Search over pressure for a given band gap of ScAlN2 (P4/mmm)

Using ABINIT 10.8.3 with G0W0@PBE, a series of runs is made to locate the pressure at which the band gap of ScAlN2 (P4/mmm) matches 1.76 eV to within 0.01 eV. The geometries used here are not relaxed with the same method as the properties. They come from an earlier relaxation with PBE. Only the settings 0, 3, 6 and 9 GPa are available for these runs.

A first calculation at 3 GPa returns 1.73 eV. This is below the target, and a single run does not show which way to move, so a second run is made at 9 GPa. It gives 1.66 eV. A straight line through the last two runs reaches the target at about 0.4 GPa. The nearest available setting is 0 GPa, which gives 1.76 eV. The result is within tolerance, which concludes the search.